Reaching a target uniaxial stress in FeCo (R-3m) by adjusting the strain along [0001] under uniaxial stress

The question here is at which strain along [0001] under uniaxial stress the uniaxial stress of FeCo (R-3m) reaches -2.1 GPa, within 0.4 GPa. We answer it with PBEsol calculations in VASP. The available settings are limited to -1.5, -0.75, +0.75 and +1.5 %.

At -1.5 %, the first calculation yields -4.1 GPa. Our current value is too low, and more stretching needs more tensile stress. The search therefore moves to +0.75 %, which gives 2.1 GPa. A linear estimate from the last two runs points to about -0.77 %. The nearest setting we can use is -0.75 %, and it gives -2.1 GPa. This lies within the tolerance around the target of -2.1 GPa, and the search stops after three runs.